Screening crystals of space group Cm that contain nitrogen by band gap

We search 10 crystals of space group Cm that contain nitrogen for a band gap of 2.09 eV, within 0.08 eV. Each candidate is calculated in turn with GFN1-xTB in tblite 0.8.0. Earlier calculations give the volume per atom for each candidate. These values are listed below.

| candidate | volume per atom (Å³) |
|---|---|
| AlB3As2N2 | 10.85 |
| InB5As3N3 | 11.75 |
| GaB3P2N2 | 10.72 |
| B6SbN5 | 7.84 |
| B6AsP2N3 | 9.02 |
| B5P4N | 10.62 |
| AlB4AsN4 | 12.45 |
| AlB5AsN5 | 11.74 |
| B4AsN3 | 7.75 |
| B3AsPN | 10.35 |

Among crystals of space group Cm that contain nitrogen, earlier results link a larger volume per atom to a smaller band gap in most cases. We use this to choose.

The search begins with AlB4AsN4. The calculated band gap is 0.00 eV.

The value is below the target, so we pick a smaller volume per atom. B6SbN5 has 7.84 Å³ and gives 0.00 eV.

Too low. Next is B4AsN3, whose volume per atom is smaller at 7.75 Å³. The result is 2.22 eV.

The search stopped after three runs. According to the results and the search rule, the wanted volume per atom lies between 7.75 Å³ and 7.84 Å³. No untried candidate has a volume per atom in this range. The closest result was 2.22 eV, for B4AsN3.